To find which of 11 crystals of three elements reaches a band gap of 4.75 eV within 0.20 eV, the candidates are calculated one after another with Quantum ESPRESSO at the PBEsol level. Previous calculations have established the formation energy for each candidate, and the table that follows gathers these results.

```
candidate  structure  formation energy (eV/atom)
MgZn3O4         Cmmm                      -1.720
Cu6SeC         P-6m2                       0.554
Mg3ReH7     P6_3/mmc                      -0.298
MgGeAs2         R-3m                      -0.114
Rb3LiGe4        Pnma                      -0.252
Ti2AlCo       P4/mmm                      -0.300
Ta10SiGe5       Fmm2                      -0.467
SrMgF4        P4/nmm                      -3.634
Al2CoPt         P2_1                      -0.704
Mg3ZnSe4      P4/mmm                      -1.035
Li8SiO6       P6_3cm                      -2.217
```

Earlier results for crystals of three elements show that those with a higher formation energy mostly have a smaller band gap, and this trend guided the choice of candidates.

Calculated first, Mg3ZnSe4 has a band gap of 0.29 eV.

Too low a result leads next to SrMgF4, whose formation energy of -3.634 eV/atom is lower, and the calculation gives 5.92 eV.

Too high a result leads next to Li8SiO6, whose formation energy of -2.217 eV/atom is higher, and the calculation gives 4.61 eV.

This crystal is therefore the one that was sought, and the search ended there.